To find which of 15 crystals of space group R3m had an entropy at 298 K of 23 J/(K·mol of atoms) (tolerance 1 J/(K·mol of atoms)), I calculated the entropy at 298 K candidate by candidate using UPET 0.3.1 with PET-OMAD-S.

Values of volume per atom for all candidates were available from earlier calculations, as follows:

```
candidate	volume per atom (Å³)
ZnBeS2	16.7
ZnHgS2	22.1
NiS	13.2
InAlN2	12.9
In2AsP	26.8
GaBP2	15.5
ZnCdO2	13.8
GaInN2	13.4
In4SbAs2P	29.0
GeTe	26.1
ZnCdSeS	23.5
Zn2TeSe	25.2
Al4AsP3	21.0
Cd2TeSe	31.1
Al2AsP	21.6
```

Earlier results for crystals of space group R3m showed that those with a larger volume per atom mostly had a higher entropy at 298 K, so I used that to guide the choice. The first candidate was InAlN2, and its entropy at 298 K came out as 17 J/(K·mol of atoms). That was too low, so I took a crystal with a larger volume per atom next: GaBP2, with a volume per atom of 15.5 Å³. It gave 19 J/(K·mol of atoms). A linear estimate from the previous two results put the target at a volume per atom near 20.7 Å³. Next was Al4AsP3, whose volume per atom of 21.0 Å³ was the closest left, and it came out at 23 J/(K·mol of atoms). That matched the target of 23 J/(K·mol of atoms) within the tolerance, which made this crystal the answer.